This search uses PET-MAD-S 1.6 in UPET to find out at which pressure the mean nearest-neighbour distance of Ta2O5 (Cmmm) comes to 1.913 Å, within 0.001 Å. For this, the options are 0, 2.5, 5 and 7.5 GPa, with nothing outside that list.

The first run, at 0 GPa, gives 1.934 Å.

The value so far is too high. Since pressure usually brings the atoms closer together, the next run uses 5 GPa, which gives 1.920 Å.

Using a straight line through the two latest runs, the estimate is about 7.5 GPa. The nearest setting available is 7.5 GPa. Result: 1.913 Å.

The run at 7.5 GPa gives 1.913 Å and meets the target. The search took three runs in total.